Let's find, for AlGaIn2O6 (Cm), the biaxial strain in the (001) plane at which the minimum direct gap is 2.85 eV, allowing 0.02 eV either way. The calculations are done with HSE06+D4 in the unnamed code. These calculations start from structures relaxed earlier with another method, namely PBE. Before guessing, remember that the setting can only be 0, +1, +2 and +3 %, because those are the runs we are able to do.

We start at 0 % and get 3.06 eV. Look at where we started: an end of the range, and the value was already too high. Only one direction is left, so we go to +2 %, which gives 2.85 eV. Close enough to 2.85 eV, and the search ends after two runs.